Screening of crystals that contain cadmium by mean nearest-neighbour distance

A crystal with a mean nearest-neighbour distance of 2.855 Å, to within 0.030 Å, is to be found among 12 crystals that contain cadmium. Each candidate is calculated in turn with PBEsol in Quantum ESPRESSO. Below, the mean atomic mass, already known for every candidate, is listed.

| candidate | mean atomic mass (u) |
|---|---|
| CdPd (WC type) | 109.41 |
| CdPbSe2 (Cm) | 119.39 |
| MgCd5S6 (P3m1) | 64.89 |
| Cd3As2 (Pn-3m) | 97.41 |
| Zn5CdTeSeS4 (Cm) | 64.51 |
| MnCdSe2 (P3m1) | 81.32 |
| Cd5Te4Se (R3m) | 115.14 |
| CdZnS2 (P6_3mc) | 60.48 |
| CdTe (NiAs type) | 120.00 |
| BaLaCd4 (F-43m) | 120.98 |
| CdZnS2 (I-42d) | 60.48 |
| ZnCdSeS (P3m1) | 72.21 |

The choice was guided by earlier results for crystals that contain cadmium, in which the mean nearest-neighbour distance is mostly larger where the mean atomic mass is higher.

Cd3As2 is calculated first. A mean nearest-neighbour distance of 2.748 Å is obtained. With the result too low, CdPd is taken next, as its mean atomic mass of 109.41 u is higher. It gives 2.788 Å. Since the value is too low, a candidate with a higher mean atomic mass is chosen. Cd5Te4Se (115.14 u) gives 2.760 Å. With Cd5Te4Se, the search moves away from the target, contrary to the rule of thumb. The mean atomic mass is therefore not decisive on its own. The search is continued. A crystal with a higher mean atomic mass is required, as the last value is too low. CdTe, whose mean atomic mass is 120.00 u, yields 3.015 Å. A straight line through the last two results puts the target at a mean atomic mass of about 116.95 u. Of the remaining candidates, CdPbSe2 comes closest with 119.39 u, and it gives 2.872 Å. The target of 2.855 Å is matched within the tolerance by this crystal, and the search was closed after five runs.